Finding the biaxial strain in the (001) plane that gives ZrHfO4 (P-4m2) a wanted minimum optical phonon frequency

Here we search for the biaxial strain in the (001) plane that gives ZrHfO4 (P-4m2) a minimum optical phonon frequency of 127.19 cm⁻¹, within 3.00 cm⁻¹, using PBEsol in VASP. Only the settings -2, -1, 0 and +1 % are available for runs.

The first run, at 0 %, gives 98.33 cm⁻¹. This is below the target, but one point does not give a direction. A second run at -1 % gives 114.92 cm⁻¹.

Draw a straight line through the last two results: it hits the target near -1.7 %. The nearest setting we can use is -2 %, and it gives 125.30 cm⁻¹. This meets the target within the tolerance, and the search ends.

The runs described above appear below in the same order as they were made.

```
strain (%),min. optical phonon at Γ (cm⁻¹)
0,98.33
-1,114.92
-2,125.30
```